### In search of the right share of Si replaced by Pb: the lattice parameter a of Si3Ge4Sn (Amm2)

Calculations with r2SCAN, performed in the unnamed code, are used to locate the share of Si replaced by Pb at which Si3Ge4Sn (Amm2) has a lattice parameter a of 4.44 Å, within 0.02 Å. Within this study, a crystal can be computed at 0, 33.3, 66.7 and 100 % only.

The search begins at 33.3 %, where the result is 4.15 Å. Too low, then, though one run cannot tell which way to adjust. A second run at 100 % produces 4.45 Å. With this result inside the tolerance, the search is complete after two runs. Between the runs, the value should pass through exactly 4.44 Å at approximately 97.8 %.